Target: a minimum direct gap of 2.4 eV within 0.1 eV, among 12 crystals of three elements. Each candidate is calculated in turn with PBE in ABINIT. Earlier calculations provide the formation energy of every candidate, listed below.

\begin{tabular}{lr}
\hline
candidate & formation energy (eV/atom) \\
\hline
LuYO3 (P3m1) & -3.4601 \\
Ti2SnO6 (C222) & -2.4155 \\
YAl3N4 (Cmmm) & -1.1091 \\
ZrSi5N8 (R-3m) & -0.8024 \\
ZrHf3O8 (P-43m) & -3.3908 \\
Pb2SeS (R-3m) & -0.5572 \\
Ge2SnO6 (C222) & -1.4257 \\
SrHfO3 (I4/mcm) & -3.3342 \\
KYO2 (R-3m) & -2.7380 \\
CaHF (half-Heusler) & -2.2435 \\
Zr3GeO8 (C2/m) & -2.8636 \\
MgHfO3 (P4mm) & -2.8163 \\
\hline
\end{tabular}

Among crystals of three elements, those with a higher formation energy have mostly had a smaller minimum direct gap in earlier results, and the choice of candidates follows this. The search starts with LuYO3, whose minimum direct gap comes out as 4.1 eV. This is too high, so a crystal with a higher formation energy comes next: Ti2SnO6, with -2.4155 eV/atom. It gives 3.5 eV. Too high. Next is Ge2SnO6, whose formation energy is higher at -1.4257 eV/atom, giving 2.4 eV. This crystal meets the target 2.4 eV within the tolerance and ends the search after three runs.